Using PBE+D3(BJ) in VASP, I searched for the share of Se replaced by S at which HfSe2 (CdI2 type) has a band gap of 0.87 eV, to within 0.03 eV. The available runs cover 0, 16.7, 50, 83.3 and 100 % and nothing in between.

I start at 83.3 % and get 0.76 eV. The result lies below the target. I do not yet know which way to go, so I try 50 %, which gives 0.55 eV.

The value moved the wrong way, so the next run is at 100 %, on the opposite side: 0.87 eV. This result meets the target within the tolerance, and three runs were enough.